We look for the share of Sb replaced by As that brings the shear modulus of BSb (zinc blende) to 119.38 GPa (tolerance 2.00 GPa), calculating with LDA in CP2K. Runs are only possible at the settings 0, 25, 50, 75 and 100 %.

The first run, at 0 %, gives 93.35 GPa. 25 % is tried next and gives 100.51 GPa. It was the only direction left, because the first run used an extreme setting and its value was too low.

A straight line through the two latest runs hits the target near 91 %, so the next run is at 100 %. It gives 135.37 GPa. From a linear estimate the target lies at about 66 %. Running at the nearest setting, 75 %, yields 120.77 GPa. This meets the target of 119.38 GPa within tolerance, and the search ends after four runs in total.

The runs discussed on this page are summarised in the table below, in the order they were made.

\begin{tabular}{lr}
\hline
share replaced (\%) & shear modulus (GPa) \\
\hline
0 & 93.35 \\
25 & 100.51 \\
100 & 135.37 \\
75 & 120.77 \\
\hline
\end{tabular}